# Adjusting biaxial strain in its plane to obtain a given mean nearest-neighbour distance for WS2 (single layer)

This section determines the biaxial strain in its plane at which WS2 (single layer) attains a mean nearest-neighbour distance of 2.422 Å, within 0.001 Å, using PBE calculations carried out in CP2K. Calculations are available at -0.75, 0, +0.75 and +1.5 % and at no other settings.

We begin at 0 %, where the calculation yields 2.417 Å. So far the result is too low. It is known that stretching a crystal usually moves its atoms apart, and this points the search toward +1.5 %. The value there is 2.428 Å.

The linear estimate from the last two runs is about +0.68 %, and the nearest available setting, +0.75 %, yields 2.422 Å. That is close enough to the target of 2.422 Å, so no further run is needed.